Target: a volume per atom of 9.152 Å³ for Ti4MoN5 (C2/m), within 0.010 Å³. Calculations with GFN1-xTB in tblite search over biaxial strain in the (001) plane. Only the settings -3, -2, -1 and 0 % are available for runs.

Starting at -1 % gives 9.229 Å³. So far the result is too high, and stretching a crystal usually gives it more volume. The search therefore moves to -3 %: 9.102 Å³. The last two runs, joined by a straight line, point to about -2.2 %. -2 % is the closest available and gives 9.150 Å³. That meets the target of 9.152 Å³ within tolerance. The search stops here, after three runs.